Calculations with PBEsol in VASP determine which biaxial strain in the (001) plane brings the strain normal to the plane of HfCoNiSi2 (I-4m2) to -1.07 %, within 0.20 %. Runs are possible only at the following settings: -2.4, -1.2, +1.2 and +2.4 %.

At -1.2 %, the first calculation yields 1.19 %. +2.4 % is chosen next because the value so far is too high and a crystal that is stretched in a plane usually gets thinner across it. It gives -2.43 %.

By a linear estimate through the last two points, the target lies at about +1.0 %. The next run uses +1.2 % and yields -1.19 %. The value is within the tolerance. The search ends.

All runs are collected in the following table in chronological order.

\begin{tabular}{lr}
\hline
strain (\%) & normal strain (\%) \\
\hline
-1.2 & 1.19 \\
2.4 & -2.43 \\
1.2 & -1.19 \\
\hline
\end{tabular}